Locating a crystal of specified volume per atom among crystals of four elements

The task is to find, among 12 crystals of four elements, one with a volume per atom of 11.1 Å³ to within 0.7 Å³. Candidates are calculated one by one with PBE in VASP. The following table gives the known mean atomic mass of every candidate.

```
candidate,mean atomic mass (u)
Cr8PdGe2Sb4 (I-42m),76.98
TiVCo2Si2 (Pmn2_1),45.47
Cd3PbSeS3 (P3m1),89.95
GaInB2N4 (R3m),32.77
TiV2Co20Si6 (Fm-3m),51.62
Ba2SrNiP3 (Cmce),73.41
Sc3AlGa4S12 (R3),41.27
InCu2BiO4 (P2/m),64.36
Fe4Au2Si5Ge2 (C2/m),69.46
Ba3SiGe2Sn3 (R32),104.61
Sc2TiSiO7 (Cm),25.26
CrFeBSb (Pmn2_1),60.10
```

In earlier results for crystals of four elements, those with a higher mean atomic mass have mostly shown a larger volume per atom. The search makes use of this. Starting with Fe4Au2Si5Ge2, one obtains 14.3 Å³. The result exceeds the target. The next candidate is therefore CrFeBSb, whose mean atomic mass is lower at 60.10 u, and it yields 13.8 Å³. The value lies above the target, so TiV2Co20Si6, whose mean atomic mass of 51.62 u is lower, is calculated next, giving 11.5 Å³. With the target of 11.1 Å³ met within the tolerance, the search ends here, after three runs, with this crystal.